Among 16 point defects in crystals that contain gallium, one with a maximum gap near the Fermi level of 3.00 eV within 0.10 eV is sought. Candidates are calculated one after another using r2SCAN+rVV10 in the unnamed plane-wave code. Earlier calculations give the distance to the site's neighbours of each candidate, as listed in the following table.

```json
[
  {"candidate": "YScGaN3", "crystal structure": "P3m1", "defect": "Ca-doped, cell of 24 atoms", "mean distance to neighbours (Å)": 2.37},
  {"candidate": "Ga2O3", "crystal structure": "Ia-3", "defect": "F-doped, cell of 40 atoms", "mean distance to neighbours (Å)": 2.16},
  {"candidate": "GaBO3", "crystal structure": "R-3c", "defect": "Zn-doped, cell of 40 atoms", "mean distance to neighbours (Å)": 1.77},
  {"candidate": "Ga3In4AsP6", "crystal structure": "Cm", "defect": "Si-doped, cell of 28 atoms", "mean distance to neighbours (Å)": 2.48},
  {"candidate": "AlGa3O6", "crystal structure": "R3", "defect": "Ge-doped, cell of 40 atoms", "mean distance to neighbours (Å)": 2.05},
  {"candidate": "Ga4CdO7", "crystal structure": "C2/c", "defect": "Ni-doped, cell of 24 atoms", "mean distance to neighbours (Å)": 1.85},
  {"candidate": "GaIn3Se3S", "crystal structure": "–", "defect": "16.7% Pb, sheet", "mean distance to neighbours (Å)": 2.83},
  {"candidate": "SrAlGaS4", "crystal structure": "P4/nbm", "defect": "Hg-doped, cell of 28 atoms", "mean distance to neighbours (Å)": 2.50},
  {"candidate": "ScAlGaInO6", "crystal structure": "R3", "defect": "Hg-doped, cell of 40 atoms", "mean distance to neighbours (Å)": 2.24},
  {"candidate": "InGaZnO4", "crystal structure": "R3m", "defect": "Li-doped, cell of 49 atoms", "mean distance to neighbours (Å)": 2.04},
  {"candidate": "Ga2Te5", "crystal structure": "I4/m", "defect": "Al-doped, cell of 56 atoms", "mean distance to neighbours (Å)": 2.64},
  {"candidate": "GaSb", "crystal structure": "zinc blende", "defect": "Ag-doped, cell of 32 atoms", "mean distance to neighbours (Å)": 2.65},
  {"candidate": "Ga3InTeSe3", "crystal structure": "P3m1", "defect": "Sn-doped, cell of 32 atoms", "mean distance to neighbours (Å)": 2.65},
  {"candidate": "AlGaIn2O6", "crystal structure": "R3", "defect": "Sn-doped, cell of 40 atoms", "mean distance to neighbours (Å)": 2.07},
  {"candidate": "YGaO3", "crystal structure": "P6_3cm", "defect": "Cd-doped, cell of 30 atoms", "mean distance to neighbours (Å)": 2.18},
  {"candidate": "GaSe", "crystal structure": "P6_3/mmc", "defect": "Fe-doped, cell of 32 atoms", "mean distance to neighbours (Å)": 2.43}
]
```

The choice of candidates rests on a trend seen in earlier results for point defects in crystals that contain gallium, where a larger distance to the site's neighbours mostly comes with a smaller maximum gap near the Fermi level.

GaIn3Se3S with 16.7% Pb is taken first and gives 0.96 eV. This is too low, so a crystal with a smaller distance to the site's neighbours is taken next: Hg-doped ScAlGaInO6, whose distance to the site's neighbours is 2.24 Å. It gives 2.66 eV. The last two results, taken on a straight line, point to a distance to the site's neighbours of about 2.12 Å. The closest remaining crystal, F-doped Ga2O3 with 2.16 Å, gives 2.95 eV. This crystal is therefore the one sought, and the search ends.